**Searching among crystals of space group P2/m that contain oxygen for a given density**

Worked exercise: from a list of 10 crystals of space group P2/m that contain oxygen, identify one with a density of 4.47 g/cm³, give or take 0.20 g/cm³. The calculations use PBEsol in VASP and are done one by one.

The known mean atomic masses of the candidates are these.

```
candidate,mean atomic mass (u)
PtSnO4,63.0
HfGe3O8,43.7
HfSi3O8,32.6
HfSn3O8,55.2
Cd2FeAgO4,56.6
GaAgHg2O4,80.3
Mg4ZnSnO6,31.4
V2PNO,32.6
Li2TiCoO4,23.1
CoNiPd2O4,49.3
```

Earlier results for crystals of space group P2/m that contain oxygen show that those with a higher mean atomic mass mostly have a higher density. We use this to guide the choice.

The first candidate is Cd2FeAgO4, whose density comes out at 7.58 g/cm³.

Since the value is too high, we choose Mg4ZnSnO6, with a lower mean atomic mass of 31.4 u, and obtain 4.94 g/cm³.

From a linear estimate, a mean atomic mass of about 26.9 u should hit the target. Of the remaining crystals, Li2TiCoO4 is closest at 23.1 u, and its result is 4.49 g/cm³.

This is the crystal we were looking for, so the search ends here.